The search determines the biaxial strain in the (001) plane at which the maximum zone-centre phonon frequency without LO shift of Ba2ZnTeO6 (Fm-3m) reaches 672 cm⁻¹ to within 2 cm⁻¹, using PET-OMAD-S calculations in UPET. The runs are restricted to -2, -1, 0, +1 and +2 %.

At −2 % the result is 689 cm⁻¹. A value above the target at the outermost setting leaves settings on one side only. The next, 0 %, yields 663 cm⁻¹. A linear estimate places the target at about −0.7 %. The run at the nearest setting, −1 %, yields 673 cm⁻¹. The target of 672 cm⁻¹ is thus met within the tolerance.

The table below gives every run in sequence.

| strain (%) | max. phonon at Γ, no LO shift (cm⁻¹) |
|---|---|
| −2 | 689 |
| 0 | 663 |
| −1 | 673 |